**Finding the pressure that gives Fe2SiSn (P-6m2) the density we want**

We now use GPAW and PBEsol to find out at what pressure the density of Fe2SiSn (P-6m2) comes to 7.46 g/cm³, allowing a tolerance of 0.02 g/cm³. Only the following settings are available for the runs: 0, 3, 6 and 9 GPa.

Our first calculation is at 0 GPa. The result is 7.32 g/cm³. With the value currently too low, we can use the fact that pressure raises the density. This points us to 6 GPa, which gives 7.58 g/cm³. The last two runs define a straight line, which crosses the target near 3.2 GPa. The closest setting on offer is 3 GPa. It gives 7.46 g/cm³. The result is close enough to the target value of 7.46 g/cm³, so no further runs are needed.